For ScInO3 (R-3), the question is at which thickness of a film with (0001) faces the minimum direct gap reaches 2.046 eV, within 0.030 eV. Calculations with LDA in CP2K 2026.2 answer it one run at a time. The atomic positions and cell shapes come from an earlier relaxation with PBE, a different method from the one used for the values themselves. It helps to keep in mind that the calculations cover just 4.8, 9.7, 14.5 and 19.4 Å, and nothing beyond these settings.

We begin at 19.4 Å, which gives 2.711 eV.
The first run already used a setting at one end of the available range, and its result came out too high. That leaves only settings on one side to try, so the next run uses 9.7 Å. It gives 2.677 eV.
Continuing in the same direction, to 4.8 Å, gives 2.038 eV, since the previous step had not gone far enough.
This result is within the tolerance, which brings the search to an end.